How the pressure can be chosen to give Si3N4 (P6_3/m) a set minimum optical phonon frequency

Using r2SCAN in VASP, we search for the pressure at which the minimum optical phonon frequency of Si3N4 (P6_3/m) equals 173.77 cm⁻¹ to within 0.60 cm⁻¹. The calculations, however, can be carried out only at 0, 5, 10 and 15 GPa, so any answer has to come from among these settings.

Starting at 0 GPa, we obtain 185.28 cm⁻¹.

A value that is too high at an end of the range tells us which way to go, since settings exist on one side only. The next step is 10 GPa, and this run gives 177.93 cm⁻¹.

If we draw a straight line through the last two results, it meets the target at roughly 15.7 GPa. We therefore run at 15 GPa, the closest setting available, and obtain 173.97 cm⁻¹.

The result therefore lies close enough to the target of 173.77 cm⁻¹, and we stop after three runs.